## Setting strain along the line at right angles to a shortest lattice vector under uniaxial stress to reach a chosen mean nearest-neighbour distance in TiSeS (single layer)

At which strain along the line at right angles to a shortest lattice vector under uniaxial stress does the mean nearest-neighbour distance of TiSeS (single layer) reach 2.4297 Å, within 0.0005 Å? This is determined here through PBEsol calculations in Quantum ESPRESSO 7.5. The runs were restricted to -1.5, 0, +1.5 and +3 %, and no other settings can be evaluated.

The search begins at 0 %, which gives 2.4396 Å. At this stage the result is too high. It is known that stretching a crystal usually moves its atoms apart. The search therefore moves to -1.5 %, where the value is 2.4295 Å. This lies within the tolerance, and the search ends here.